Which of 12 crystals with the rock-salt structure has a maximum zone-centre phonon frequency without LO shift of 186.2 cm⁻¹, within 20.0 cm⁻¹? The maximum zone-centre phonon frequency without LO shift is calculated with revTPSS in VASP, one candidate at a time.

The table gives the mean atomic mass of every candidate, already known before the search.

| candidate | mean atomic mass (u) |
|---|---|
| CaO | 28 |
| BaO | 77 |
| LuTe | 151 |
| CdO | 64 |
| YAs | 82 |
| AgCl | 72 |
| LuS | 104 |
| TiC | 30 |
| ScN | 29 |
| YSb | 105 |
| ZrN | 53 |
| MgO | 20 |

For crystals with the rock-salt structure, a higher mean atomic mass has mostly gone with a lower maximum zone-centre phonon frequency without LO shift in earlier results. This guides the choice here. Began with TiC and got 554.5 cm⁻¹. Going to a higher mean atomic mass because the value is too high: LuTe, mean atomic mass 151 u, result 153.4 cm⁻¹. Result below target. Next candidate YSb, whose mean atomic mass of 105 u is lower. It gives 167.5 cm⁻¹. This crystal meets the target of 186.2 cm⁻¹. Search ended after three runs.